The search concerns 9 crystals that contain aluminium, of which one with a transverse speed of sound of 3.8 km/s (within 0.1 km/s) is wanted. Each transverse speed of sound is calculated separately with PET-OMat-S in UPET 0.3.1. Known values of the mean atomic mass are given for all candidates in the following table.

```
candidate           mean atomic mass (u)
AlGa3P3N (Pmm2)                       43
AlGaAg2Te4 (I-4)                     103
AlGa4Sb2As3 (R3m)                     77
Al2CoNiO6 (R3)                        27
Al5Rh4Ru (P4/m)                       65
MnAlCo2 (P4_2/mmc)                    50
Al3Ga2In3P3N5 (Cm)                    45
Al2FeRuO6 (R3)                        31
TiAlIr (P3m1)                         89
```

It is known from earlier results for crystals that contain aluminium that the transverse speed of sound is mostly lower when the mean atomic mass is higher. The search is directed accordingly.

Al2FeRuO6 is calculated first and yields 4.2 km/s. Too high a value is obtained, so the search moves to a higher mean atomic mass. For AlGa3P3N, with 43 u, the result is 3.8 km/s. With this result, the search is concluded. This crystal meets the target.